**Finding the strain along [001] under uniaxial stress that gives Ga2Au (antifluorite) a target basal-plane product of resistivity and mean free path**

At what strain along [001] under uniaxial stress does the basal-plane product of resistivity and mean free path of Ga2Au (antifluorite) come to 10.380 ×10⁻¹⁶ Ω m², within 0.030 ×10⁻¹⁶ Ω m²? To find out, we ran r2SCAN calculations in the unnamed plane-wave code at several settings. The settings open to us are -2.4, -1.2, +1.2 and +2.4 %, and no runs are possible in between.

A first run at +2.4 % comes out at 10.950 ×10⁻¹⁶ Ω m². Since the extreme setting we began with gave a value that was too high, the search could only proceed in one direction. Running +1.2 % next gave 10.937 ×10⁻¹⁶ Ω m². The change was in the right direction but not large enough, so the next run at −1.2 % goes further and gives 10.452 ×10⁻¹⁶ Ω m². The last step went the right way but not far enough, so the next run goes further, to −2.4 %. It gives 10.296 ×10⁻¹⁶ Ω m². The target of 10.380 ×10⁻¹⁶ Ω m² lies between the results for −2.4 % and −1.2 %, two neighbouring settings, and neither is close enough to count. The search therefore ends with −1.2 % as the closest setting, at 10.452 ×10⁻¹⁶ Ω m². Linear interpolation between the two results suggests the target would be reached at about −1.8 %.